Locating a prescribed minimum direct gap within crystals that contain zinc

Among 15 crystals that contain zinc, one with a minimum direct gap of 3.1 eV, within 0.1 eV, is wanted. Calculations with optB88-vdW in SIESTA 5.4.2 treat one candidate at a time. For each candidate, the volume per atom is already known from previous calculations. The table below shows these values.

```
candidate   structure  volume per atom (Å³)
MgZn3O4          P3m1                 12.21
Zn2SnO4          Cmmm                 12.30
Zn2CdGeO4          Pm                 13.21
Sc4ZnCdO8       F-43m                 12.71
Zn5SeS4         I-4m2                 21.09
MgZnO2           R-3m                  9.83
ZnCdSe2         P-4m2                 26.92
TiZnO3            R-3                 10.57
ZnSnO2           Imma                 17.21
Zn6Te2Se3S       P3m1                 24.57
ZnSiP2          I-42d                 19.75
ZnSe         P4_2/mnm                 25.24
Zn4Se3S           R3m                 22.38
CaZnO2          P-4m2                 13.30
ZnS            P6_3mc                 20.46
```

Among crystals that contain zinc, a larger volume per atom has in earlier results mostly gone together with a smaller minimum direct gap. The search draws on this tendency. A first calculation for ZnCdSe2 gives a minimum direct gap of 0.7 eV. Since the value is too low, the next candidate should have a smaller volume per atom. For TiZnO3 (10.57 Å³), the result is 3.1 eV. TiZnO3 meets the target of 3.1 eV with 3.1 eV, after two runs.